Which pressure gives Si3Ge (P2_1/m) the minimum direct gap we want

This search looks for the pressure that gives Si3Ge (P2_1/m) a minimum direct gap of 0.213 eV, within 0.005 eV. All runs use PBE in VASP. The available settings are 0, 1.5, 3 and 4.5 GPa, and no others can be run.

Our first run is at 0 GPa, with a result of 0.303 eV. With the first run at one end of the range and its value too high, the remaining choices all lie on one side. Running 1.5 GPa gives 0.273 eV.

The last two runs, joined by a straight line, point to about 4.5 GPa. So we take 4.5 GPa, the closest available setting, which gives 0.210 eV. This falls inside the tolerance, so the search is finished.